Determination of the strain along [100] under uniaxial stress that sets the volume per atom of Hf3Nb3C2N4 (C2/m)

Calculations with PET-OMat-S in UPET 0.3.1 determine which strain along [100] under uniaxial stress brings the volume per atom of Hf3Nb3C2N4 (C2/m) to 11.574 Å³, within 0.004 Å³. The available settings are restricted to -1, -0.5, 0, +0.5 and +1 %.

Run 1 is made at +1 %. Result: 11.594 Å³.

The current value is too high. Since stretching a crystal usually gives it more volume, the next run moves to +0.5 %, which gives 11.574 Å³.

This meets the target of 11.574 Å³ within the tolerance, and the search is complete after two runs.